How to pick, from crystals of four elements, a crystal with a given effective hole mass

Our question is which of 9 crystals of four elements has an effective hole mass of 0.5 mₑ, allowing a tolerance of 0.1 mₑ. We calculate the effective hole mass with LDA (VWN) in FLEUR, one candidate after another. The structures used here were not relaxed with the same method but had been relaxed beforehand with r2SCAN. Before we start, it helps to look at what earlier calculations tell us. The following table gives the band gap for each candidate.

```
candidate           band gap (eV)
K2NaRhF6 (Fm-3m)              1.8
Pb4Te2SeS (Pmm2)              0.3
Na2LaYO4 (C2/m)               3.8
K4AgAuBi2 (C2/m)              0.8
KScTi2O6 (Fm-3m)              1.1
Zn2SiSnO6 (R3)                2.4
Al2InAs2P (I-4m2)             1.1
TaPbNO2 (P4/mmm)              0.4
TaAlPb2O6 (P4/mmm)            1.4
```

We can let earlier results guide the search. Among crystals of four elements, those with a larger band gap have mostly also shown a larger effective hole mass.

1. We begin with Na2LaYO4, whose effective hole mass comes out as 1.5 mₑ.
2. The result is too high. Following our rule, we turn to Zn2SiSnO6, which has a smaller band gap of 2.4 eV, and obtain 2.1 mₑ.
3. With Zn2SiSnO6, the value went the wrong way, so the band gap cannot be the only thing that counts. The search goes on. To bring the value down toward the target, we pick a crystal with a smaller band gap, namely TaAlPb2O6 with 1.4 eV. It yields 0.5 mₑ.

With this result we have found the crystal we were after, and no further calculations are needed. In total, the search for 0.5 mₑ took three runs.